**Picking from crystals that contain arsenic by maximum zone-centre phonon frequency without LO shift**

Search among 8 crystals that contain arsenic for a maximum zone-centre phonon frequency without LO shift of 264.95 cm⁻¹, tolerance 20.00 cm⁻¹. Each candidate run separately with MACE-MPA-0 in MACE. Below is the bulk modulus for every candidate, taken from earlier calculations.

```
candidate,bulk modulus (GPa)
Cu4SnAs10 (R3m),46.35
Ga3Sb2As (I-4m2),50.56
Ga3In3As4N2 (Pm),66.05
FeNi2AsO6 (R3),211.33
In5SbAs4 (R3m),48.18
Ga3In3As4P2 (Pm),60.08
In6SbAs5 (P3m1),48.82
NbAsO4 (Cmmm),137.20
```

Among crystals that contain arsenic, earlier results link a higher bulk modulus to a higher maximum zone-centre phonon frequency without LO shift in most cases. The choice follows this. First calculation, In6SbAs5: 209.21 cm⁻¹. Too low a result points to a higher bulk modulus, and Ga3In3As4N2, at 66.05 GPa, is calculated next, yielding 467.60 cm⁻¹. Linear estimate for bulk modulus: 52.54 GPa. Ga3Sb2As is closest among those left, with 50.56 GPa. Value 222.62 cm⁻¹. Under target, so higher bulk modulus next. Candidate Ga3In3As4P2, bulk modulus 60.08 GPa. Result: 328.48 cm⁻¹. Result: none. Wanted a crystal with a bulk modulus between 50.56 GPa and 60.08 GPa. This follows from the results so far and the rule that guided the search. No remaining candidate has a value there. Ga3Sb2As was nearest, at 222.62 cm⁻¹.